Calculations with PET-OMAD-S in UPET were used to determine the biaxial strain in the (110) plane for which KCl (rock salt) reaches a mean nearest-neighbour distance of 3.1075 Å, within 0.0060 Å. Calculations are available only at -2, -1, 0, +1 and +2 %, so the answer is limited to these settings.

We started at 0 %, which gives 3.1212 Å.

The value so far is too high, and since stretching a crystal usually moves its atoms apart, the next run moved to −1 %, which gave 3.0899 Å.

The search ends without a match. The settings −1 % and 0 % are neighbours, and the target of 3.1075 Å falls between their results, yet both miss the tolerance. The closest result, 3.1212 Å, comes from 0 %. Interpolating linearly between the two suggests about −0.4 %.